Using PBEsol in GPAW, we seek the strain along [001] under uniaxial stress for which the volume per atom of SiGe (zinc blende) comes to 21.735 Å³, allowing a tolerance of 0.030 Å³. Only the settings 0, +1.2, +2.4 and +3.6 % were available for the calculations, and any answer must be drawn from them.

Starting at 0 %, the calculation returns 21.451 Å³.

The value so far was too low. Because stretching a crystal usually gives it more volume, the next run used +1.2 %, which gave 21.567 Å³.

Following a linear estimate of about +2.9 % from the last two runs, we take the closest available setting, +2.4 %, which gives 21.687 Å³.

The direction was right, the distance not yet sufficient, so the next run at +3.6 % gives 21.813 Å³.

Although the results for the adjacent settings +2.4 % and +3.6 % enclose the target of 21.735 Å³, both lie outside the tolerance, so the search found no suitable setting. The closest is +2.4 %, with 21.687 Å³, and a straight-line estimate puts the crossing at about +2.9 %.